Which of 10 films that contain oxygen reaches an ionisation energy of 8.27 eV, within 0.10 eV? To answer this, I computed the ionisation energy of one candidate at a time with WC in SIESTA. I took the crystal structures from earlier relaxations performed with r2SCAN. Earlier calculations provide the band gap for each of the candidates. These values are collected in the table below.

| candidate | crystal structure | film | band gap (eV) |
|---|---|---|---|
| Li2TiO3(010) | C2/c | 8.6 Å | 2.154 |
| ZrGeO4(001) | I4_1/a | 7.9 Å | 3.774 |
| MgZnO2(010) | Pmc2_1 | 16.8 Å | 1.781 |
| ScTaO4(010) | P2/c | 5.7 Å | 4.045 |
| AlInO3(11-20) | R3c | 7.7 Å | 1.789 |
| CuPbAsO4(001) | P-1 | 15.0 Å | 1.643 |
| SiO2(101) | P4_12_12 | 12.3 Å | 5.992 |
| LaYO3(10-10) | R32 | 5.2 Å | 2.573 |
| Al3GaO6(11-20) | R-3 | 9.8 Å | 3.408 |
| Sr2GaSbO6(100) | I4/m | 5.5 Å | 1.983 |

Among films that contain oxygen, a larger band gap has in earlier calculations mostly gone together with a higher ionisation energy, and I relied on this to choose the next candidate.

1. The first candidate was MgZnO2(010), for which I obtained an ionisation energy of 5.02 eV.
2. Since the result is below the target, the next candidate was SiO2(101), with a larger band gap of 5.992 eV. This gave 8.21 eV.

With this result inside the tolerance, I identified this crystal as the one sought.